Finding the biaxial strain in its plane at which HfNbS4 (single layer) attains a target density of states near the Fermi level

To find the biaxial strain in its plane that gives HfNbS4 (single layer) a density of states near the Fermi level of 0.335 states/eV per atom within 0.006 states/eV per atom, I ran a series of PBE calculations with GPAW. The geometry of each crystal comes from a prior relaxation with PBEsol. Only a fixed set of settings could be run, namely -2, -1, 0, +1 and +2 %.

I began at 0 %, which gave 0.380 states/eV per atom.

Too high a value and no indication of direction led to a second run, at +2 %, which yielded 0.450 states/eV per atom.

According to a linear estimate, the target lies at about -1.3 %. The run at -1 %, as close to this as the settings allow, gave 0.355 states/eV per atom.

From a straight line through the previous two runs, I estimated about -1.6 %. The nearest setting available was -2 %, where the value came out as 0.337 states/eV per atom.

This falls within the tolerance, and the search was complete.